Screening crystals of space group R-3m for a target c-axis Drude plasma energy

The question addressed is which of 9 crystals of space group R-3m reaches a c-axis Drude plasma energy of 6.317 eV, within 0.080 eV. The c-axis Drude plasma energy is obtained candidate by candidate from PBEsol calculations in the unnamed code. The Fermi velocity of each candidate is known from earlier calculations and is listed below.

| candidate | mean Fermi velocity (×10⁵ m/s) |
|---|---|
| Ti2AlC | 4.01 |
| NbAlC2 | 6.79 |
| TiNbC2 | 6.21 |
| Zr2CN | 8.16 |
| TaSiC2 | 6.71 |
| Pd | 2.36 |
| LuZrN2 | 8.40 |
| TiTaC2 | 6.82 |
| In2AsP | 7.14 |

Among crystals of space group R-3m, a higher Fermi velocity has in earlier results mostly gone with a higher c-axis Drude plasma energy, and the selection is guided accordingly.

For LuZrN2, the first candidate, the c-axis Drude plasma energy comes out as 6.431 eV.

As the result exceeds the target, the next candidate should have a lower Fermi velocity. Zr2CN, at 8.16 ×10⁵ m/s, is chosen and yields 6.461 eV.

The result for Zr2CN moved away from the target, contrary to the rule of thumb. The Fermi velocity is evidently not the only factor, and the search continues. Since the result is too high, the search moves to a lower Fermi velocity. The candidate In2AsP, whose Fermi velocity is 7.14 ×10⁵ m/s, gives 6.805 eV.

For In2AsP the result departs from the target rather than approaching it. The Fermi velocity therefore cannot be the sole guide, and further candidates are examined. Since the result is too high, the search moves to a lower Fermi velocity. The candidate TaSiC2, whose Fermi velocity is 6.71 ×10⁵ m/s, gives 6.334 eV.

The search among the crystals is therefore complete, with this crystal meeting the target of 6.317 eV.